Which of 16 crystals that contain carbon has a density of 8.51 g/cm³, within 0.40 g/cm³? Calculations with rVV10 in Quantum ESPRESSO 7.5 are run for one candidate at a time. The following table gives the known mean atomic mass of each candidate.

```
candidate,mean atomic mass (u)
Nb3RuCN2 (I4mm),60.0
SiC (P6_3mc),20.0
InAuB2C2 (P-3m1),59.6
SiGe2C (P-6m2),46.3
TiWC (P3m1),81.2
TaC (P6_3/mmc),96.5
TaMo3C4 (Pm-3m),64.6
TiC (P6_3/mmc),29.9
SnAs2H22C16Br6F2 (P-1),20.4
Si7Ge2C5 (R3m),28.7
Nb2GaC (P6_3/mmc),66.9
Te2C (rutile),89.1
PH13C16O2 (P-1),8.4
TaC (rock salt),96.5
GaMo2C (P6_3/mmc),68.4
H2C11OF4 (P-1),12.6
```

Earlier work on crystals that contain carbon links the mean atomic mass to the density. Where the mean atomic mass is higher, the density is mostly higher as well. This guides the selection. First, SnAs2H22C16Br6F2 is examined. Its density is 2.51 g/cm³. The value falls short of the target, so the search moves to a higher mean atomic mass. The next candidate, Nb2GaC, has 66.9 u. It yields 7.50 g/cm³. A linear estimate from the last two results places the target near a mean atomic mass of 76.3 u. The closest remaining candidate is TiWC, at 81.2 u. Its result is 10.55 g/cm³. Drawing a straight line through the two latest results gives a mean atomic mass of roughly 71.6 u. Among those left, GaMo2C lies nearest, at 68.4 u. It yields 8.32 g/cm³. This crystal is therefore the one sought, and the search ends.